**Determining the pressure that yields a target density in CsOs2O6 (Fd-3m)**

Calculations with r2SCAN+D3(BJ)+SOC in the unnamed code are used to find the pressure at which the density of CsOs2O6 (Fd-3m) matches 8.348 g/cm³, with a tolerance of 0.030 g/cm³. Runs were possible at 0, 3, 6, 9 and 12 GPa only, and the discussion below is confined to these settings.

As a starting point, the calculation at 0 GPa gives 7.777 g/cm³. At 6 GPa, the calculation gives 8.075 g/cm³. This setting was selected because the preceding value was too low and because pressure raises the density.

The straight line defined by the last two results crosses the target at roughly 11.5 GPa. The run at 12 GPa, the nearest setting, gives 8.346 g/cm³. With this result, the target of 8.348 g/cm³ is met within the tolerance, and the search concludes after three runs.